### Matching a target volume per atom within crystals that contain magnesium

We search 12 crystals that contain magnesium for a volume per atom of 29.982 Å³ within 0.700 Å³, computing one candidate at a time with r2SCAN in the unnamed code. Here is the known mean atomic mass of each candidate.

| candidate | structure | mean atomic mass (u) |
|---|---|---|
| MgCu2SiSe3S | Cm | 56.1 |
| Li4Mg3Bi | Im-3m | 38.7 |
| CaMg2S3 | P-3m1 | 30.8 |
| MgZrTa2O8 | P2 | 50.5 |
| Mg3P2 | Pn-3m | 27.0 |
| Mg4VO5 | I4/m | 22.8 |
| Mg2BrCl3 | P-6m2 | 39.1 |
| MgSiO3 | R3c | 20.1 |
| Mg6As3P | R-3m | 40.2 |
| Mg5Cd2O7 | C2/m | 32.7 |
| Mg4Bi2O | I4/mmm | 75.9 |
| Ca3MgSe4 | Imm2 | 57.6 |

Among crystals that contain magnesium, those with a higher mean atomic mass mostly have a larger volume per atom in earlier results, and this guides our choice.

The first candidate is Li4Mg3Bi, and its volume per atom comes out as 20.273 Å³. Since the value falls short of the target, Ca3MgSe4 comes next, with a higher mean atomic mass of 57.6 u. It gives 30.022 Å³. That matches the target of 29.982 Å³, and the search ends after two runs.